Target: a minimum direct gap of 1.274 eV for Ge4TeSeS2 (Pm), within 0.007 eV. Setting to vary: biaxial strain in the (001) plane. Each value is calculated with HSE06@PBE in GPAW. The structures used here come from an earlier relaxation with rev-vdW-DF2. Runs are possible only at 0, +1, +2 and +3 %.

The first run is at 0 %. It gives 1.143 eV. As the first run was made at an end of the range and fell short, there is just one direction left to explore. Trying +2 % gives 1.243 eV. Draw a straight line through the last two points. It hits the target near +2.6 %. The next run is at +3 % and gives 1.275 eV. This is within the tolerance. The search ends after three runs.